# Finding the pressure at which Ga2In3As2P3 (R3m) reaches a given lattice parameter c

The question is at which pressure the lattice parameter c of Ga2In3As2P3 (R3m) reaches 50.1311 Å, within 0.0400 Å. I answered it with r2SCAN+D4 calculations in the unnamed plane-wave code. Runs are possible only at 0, 1, 2, 3 and 4 GPa.

The first setting is 0 GPa. The result is 50.3329 Å. The value so far is too high. Since pressure usually shortens the lattice parameters, the next run was 2 GPa, which gave 49.9234 Å. A linear estimate through the last two runs gives about 1.0 GPa. 1 GPa is the nearest setting there, with 50.1218 Å. The result is within the tolerance. The search is finished after three runs.